**Finding the share of Se replaced by S that gives W3TeSe5 (single layer) a chosen lattice parameter a**

We want to find the share of Se replaced by S at which W3TeSe5 (single layer) has a lattice parameter a of 3.271 Å, give or take 0.003 Å. The runs use GFN1-xTB in tblite. Keep in mind that calculations can be run only at 0, 40, 60, 80 and 100 %, so the answer has to be one of these settings.

A first run at 80 % yields 3.243 Å.

Since the result is too low and the direction is not yet known, a second run follows at 40 %, giving 3.269 Å. This meets the target of 3.271 Å within the tolerance, so no further runs are needed.